Let's find which of 12 films that contain cadmium reaches a work function of 4.454 eV, within 0.060 eV. The work function of each candidate comes from PBEsol in GPAW, one at a time. We can start from what earlier calculations tell us, namely the mean nearest-neighbour distance of each candidate:

```
candidate         crystal structure                    film  mean nearest-neighbour distance (Å)
CdCuS2(11-20)                  P3m1                   7.6 Å                                 2.28
CaIn2Cd3Au6(110)                  –  7 Å, In at the surface                                 2.90
NaScCdHg(110)                  P4mm                   9.8 Å                                 2.94
CdCuGe(010)                    Ima2                   6.3 Å                                 2.56
CdSe(110)                         –  8 Å, Se at the surface                                 2.65
LiCd(111)                     Fd-3m                   7.6 Å                                 2.79
CdSnAs2(11-20)                 R-3m                   7.9 Å                                 2.71
In2Cd(001)                        –  8 Å, In at the surface                                 3.17
SrGa2CdPd(110)               P4/nmm                   6.6 Å                                 2.69
Mn2CdSi(110)                 P4/mmm                   3.9 Å                                 2.52
MnCdCoSi(110)                  P4mm                   7.8 Å                                 2.42
Cd3Ni2Ag3(111)                    –  9 Å, Cd at the surface                                 2.71
```

Among films that contain cadmium, a larger mean nearest-neighbour distance has mostly gone with a smaller work function in earlier results, so we can use the mean nearest-neighbour distance as a guide.

1. Let's begin with CdSe(110). Its work function is 5.021 eV.
2. The value is above the target, so we move to CaIn2Cd3Au6(110), with its larger mean nearest-neighbour distance of 2.90 Å. It gives 4.481 eV.

That is within the tolerance, so this crystal is the one we were looking for, found after two runs.